Which of 8 crystals that contain ruthenium has a density of states near the Fermi level of 0.32 states/eV per atom, within 0.03 states/eV per atom? The density of states near the Fermi level is calculated for one candidate at a time with PBE in SIESTA 5.4.2. Before these calculations, the structures were relaxed with PBEsol. The candidates, with their known mean atomic mass:

| candidate | mean atomic mass (u) |
|---|---|
| Zr2RuC (P6_3/mmc) | 73.9 |
| RuWO5 (I4mm) | 52.1 |
| ZrHfRu2Sb2 (R3m) | 119.2 |
| RuMoSi4 (P4/mmm) | 51.6 |
| Ru2Si (P-62m) | 76.7 |
| Sr2NbRuO6 (P4/mmm) | 46.5 |
| Fe2RuBiO6 (R3) | 51.8 |
| PdRuSi (P-62m) | 78.5 |

Earlier results for crystals that contain ruthenium show that those with a higher mean atomic mass mostly have a higher density of states near the Fermi level, which guides the choice of candidates.

For Fe2RuBiO6, the first candidate, the density of states near the Fermi level comes out as 0.50 states/eV per atom. The value is too high. Sr2NbRuO6 is calculated next, because its mean atomic mass of 46.5 u is lower. The result is 0.30 states/eV per atom. The search ends here, as this crystal fulfils the requirement.